# Which of the point defects in crystals that contain germanium has the wanted change in volume per atom: work so far

This search covers 8 point defects in crystals that contain germanium. The aim is a change in volume per atom of 1.9 %, with a tolerance of 0.1 %, and the change in volume per atom is computed with HSE12s in the unnamed plane-wave code for one candidate at a time. The table below lists the distance to the site's neighbours of each candidate, taken from earlier calculations.

| candidate | crystal structure | defect | mean distance to neighbours (Å) |
|---|---|---|---|
| Hf5Ge3 | P6_3/mcm | Sb-doped, cell of 32 atoms | 2.98 |
| CdGeP2 | I-42d | Te-doped, cell of 40 atoms | 2.77 |
| TaGe2 | P6_222 | Sb-doped, cell of 27 atoms | 2.85 |
| BaMgAgGe2 | I-4m2 | In-doped, cell of 45 atoms | 2.84 |
| Mo3Ge | Pm-3n | In-doped, cell of 32 atoms | 2.80 |
| SrNi2Ge | P6_3/mmc | Ag-doped, cell of 32 atoms | 2.61 |
| Ti4Co7Ge6 | Im-3m | 8.33% Sb | 2.49 |
| V3Ge | Pm-3n | Sn-doped, cell of 32 atoms | 2.73 |

Within point defects in crystals that contain germanium, earlier results link a larger distance to the site's neighbours to a smaller change in volume per atom in most cases. This relation shapes the choice of candidates. We started with In-doped Mo3Ge, which gives 1.2 %. This falls short of the target. A candidate with a smaller distance to the site's neighbours is needed, and Ti4Co7Ge6 with 8.33% Sb, with a distance to the site's neighbours of 2.49 Å, gives 2.0 %. This is within the tolerance, so this crystal is the one sought.